Selecting from chlorine-doped crystals a crystal of given change in volume per atom

The task is to find one of 11 chlorine-doped crystals whose change in volume per atom is 4.829 %, within 0.200 %. The change in volume per atom is obtained from calculations with r2SCAN in VASP, made for a single candidate at a time.

As a starting point, the following table lists the distance to the site's neighbours for each candidate, as known from earlier calculations.

| candidate | crystal structure | defect | mean distance to neighbours (Å) |
|---|---|---|---|
| CaCrF4 | I4/mcm | Cl-doped, cell of 24 atoms | 2.280 |
| Cu2ZnSnSe4 | I-42m | Cl-doped, cell of 32 atoms | 2.618 |
| Ca3CdO4 | Cmmm | Cl-doped, cell of 32 atoms | 2.637 |
| MgZnTe2 | P-4m2 | Cl-doped, cell of 32 atoms | 2.827 |
| Cd3Hg3Te4S2 | Pm | Cl-doped, cell of 24 atoms | 2.977 |
| LiBO2 | P2_1/c | Cl-doped, cell of 32 atoms | 1.922 |
| In2PTe | R-3m | Cl-doped, cell of 28 atoms | 3.059 |
| PbSe2 | I4/mcm | Cl-doped, cell of 24 atoms | 2.959 |
| CsBe2BO3F2 | R32 | Cl-doped, cell of 36 atoms | 1.789 |
| AlN | wurtzite | Cl-doped, cell of 72 atoms | 2.387 |
| Li3AsO4 | Pmn2_1 | Cl-doped, cell of 32 atoms | 2.319 |

Earlier results for chlorine-doped crystals show that those with a larger distance to the site's neighbours mostly have a smaller change in volume per atom. This guides the choice among the candidates.

A first calculation, for Cl-doped AlN, gives 2.361 %. Being too low, this points towards a smaller distance to the site's neighbours. The candidate Cl-doped LiBO2, with a distance to the site's neighbours of 1.922 Å, gives 7.526 %. A linear estimate through the last two points gives a distance to the site's neighbours of about 2.165 Å for the target. The remaining candidate closest to this is Cl-doped CaCrF4, with 2.280 Å, and the calculation gives 4.961 %. That agrees with 4.829 % within the tolerance, so this crystal is the one we were looking for.